We wanted to find the strain along [0001] under uniaxial stress at which Ti (P6/mmm) had a maximum zone-centre phonon frequency without LO shift of 248.3 cm⁻¹, give or take 0.5 cm⁻¹. For that we ran HSE06 in the unnamed code. Only the settings -1.5, -0.75, 0, +0.75 and +1.5 % are admissible for the calculations.

We started at −0.75 % and got 253.4 cm⁻¹. That was too high, and from one run we could not tell which way to move, so we ran a second one at −1.5 %. It gave 255.6 cm⁻¹.

Going by a straight line through the two latest results, the target sat at roughly +0.99 %. The closest setting on offer was +0.75 %, which came out at 248.3 cm⁻¹. That fell inside the tolerance, and we were done after three runs.